This section records a search among 11 crystals that contain indium for one with a minimum direct gap of 2.024 eV, with a tolerance of 0.080 eV. Candidates are calculated one after another with r2SCAN+rVV10 using VASP. All crystal structures were relaxed beforehand with r2SCAN.

For every candidate, the mean atomic mass is known in advance:

| candidate | structure | mean atomic mass (u) |
|---|---|---|
| Al2InSbAs2 | Imm2 | 73.4 |
| In5As3P2 | Imm2 | 86.1 |
| ScInN2 | Pmmn | 46.9 |
| Al3InP4 | P-4m2 | 40.0 |
| In2TeS | Ima2 | 97.3 |
| Mg3Sc2Al3InO12 | Cm | 26.2 |
| ScGaIn2N4 | I-4m2 | 50.0 |
| Sc2Al2InN5 | Immm | 32.9 |
| ZnIn2S4 | I-4 | 60.5 |
| YSc3InN5 | R3m | 40.9 |
| Sc3AlInN5 | Cm | 34.7 |

The choice is guided by earlier results for crystals that contain indium: within that group, those with a higher mean atomic mass mostly show a smaller minimum direct gap.

For ScInN2, the first candidate, the minimum direct gap comes out at 2.387 eV.

This is too high, so the next candidate has a higher mean atomic mass: ZnIn2S4, with 60.5 u. It gives 2.051 eV.

This is the crystal sought, as its value is close enough to 2.024 eV.